### Searching among crystals of four elements for a chosen effective hole mass

Goal: find which of 9 crystals of four elements has an effective hole mass of 0.801 mₑ, within 0.050 mₑ. We calculate the effective hole mass one candidate at a time with r2SCAN in VASP.

The table lists the band gap of every candidate, taken from earlier calculations.

```json
[
  {"candidate": "YScAl2O6", "structure": "P2_1/c", "band gap (eV)": 3.891},
  {"candidate": "Sc2Ge2Te4S", "structure": "Cm", "band gap (eV)": 1.049},
  {"candidate": "MgGeSbAs", "structure": "P-4", "band gap (eV)": 0.860},
  {"candidate": "Ge6SnPbTe8", "structure": "Cm", "band gap (eV)": 0.641},
  {"candidate": "CaWPb2O6", "structure": "I4/m", "band gap (eV)": 2.418},
  {"candidate": "HfSi2GeO8", "structure": "Immm", "band gap (eV)": 3.280},
  {"candidate": "Ge4SnTe2S3", "structure": "R3m", "band gap (eV)": 0.483},
  {"candidate": "CaTaNO2", "structure": "P4/mmm", "band gap (eV)": 0.857},
  {"candidate": "BaSrCl2F2", "structure": "Imma", "band gap (eV)": 6.197}
]
```

Among crystals of four elements, a larger band gap mostly goes with a larger effective hole mass, according to earlier results. The search uses this to pick candidates. We begin the search at Sc2Ge2Te4S, which yields 0.261 mₑ. The result lies below the target. Next is CaWPb2O6, whose band gap is larger (2.418 eV), and it yields 0.781 mₑ. That settles it. This crystal is the one sought, found after two runs.